The question is at which biaxial strain in the (100) plane the density of Fe (I4/mmm) reaches 8.761 g/cm³, within 0.020 g/cm³. We answer it with PBE calculations in VASP. Any run has to use one of -3, -2, -1 and 0 %. Settings in between are not available.

We start at 0 % and get 8.614 g/cm³. The value so far is too low. Since stretching a crystal usually lowers its density, the next setting to try is -1 %, and it gives 8.769 g/cm³. This is close enough to 8.761 g/cm³, within the tolerance. The search ends after two runs.